The minimum direct gap of Sr2ZrO4 (I4/mmm) depends on the strain along [001] under uniaxial stress. We look for the strain along [001] under uniaxial stress at which it equals 3.08 eV, within 0.01 eV. All runs use PBEsol in ABINIT. Runs are possible only at the settings -2.4, -1.6, -0.8 and 0 %.

Step 1: run at 0 %. The value is 3.25 eV. The first setting lies at the end of the range. Its value is too high. So the search continues on the one side that is left, with -1.6 %. This gives 3.14 eV. The linear estimate is -2.47 %. Of the available settings, -2.4 % is nearest. It yields 3.08 eV. This lies within the tolerance, so we are done.